The question is which of 13 crystals that contain lithium comes within 10 GPa of an elastic constant C33 of 123 GPa. Calculations with SevenNet-0+D3(BJ) in SevenNet check one candidate at a time. The formation energy of each candidate is known from earlier calculations and appears below.

| candidate | structure | formation energy (eV/atom) |
|---|---|---|
| LiTi2BiO6 | P4/mmm | −2.450 |
| Li2GePbTe4 | I-4 | −0.425 |
| KNa4LiSb2 | R-3m | −0.434 |
| NaLiTa2O6 | R3 | −2.747 |
| KLiTa2O6 | R3 | −2.722 |
| LiBiO3 | R-3c | −1.302 |
| NaLiBi2O6 | R32 | −1.241 |
| Li8GeO6 | R-3 | −2.016 |
| LiTaO2 | P6_3/mmc | −2.421 |
| KLiTaNbS6 | R3 | −1.038 |
| LiNbO3 | R3c | −2.548 |
| LiTa2AuO6 | R3 | −2.229 |
| LiSn2BiO6 | P4/mmm | −1.508 |

In crystals that contain lithium, a higher formation energy usually comes with a lower elastic constant C33, according to earlier results. The search relies on this. For KNa4LiSb2, the first candidate, the calculation gives 28 GPa. Since the value is too low, we choose NaLiBi2O6, whose formation energy is lower at −1.241 eV/atom. Its result is 124 GPa. This crystal meets the target of 123 GPa. The search ends after two runs.